For SrLi4TeC (R3m), the pressure giving a band gap of 0.24 eV, to within 0.01 eV, was sought through a series of calculations with rSCAN in GPAW 26.7.0. At no setting other than 0, 3, 6 and 9 GPa was a run possible.

The first run, at 0 GPa, gave 0.17 eV.

The first run, at an extreme setting, had fallen short of the target. With only one direction open, 3 GPa came next. Its result was 0.19 eV.

A linear estimate from the last two runs gave about 10.5 GPa, and the calculation was therefore made at 9 GPa, the nearest setting, yielding 0.30 eV.

The straight line through the two most recent results crossed the target near 5.7 GPa. At 6 GPa, the nearest available setting, the result was 0.24 eV.

With this value inside the tolerance, the search was complete after four runs.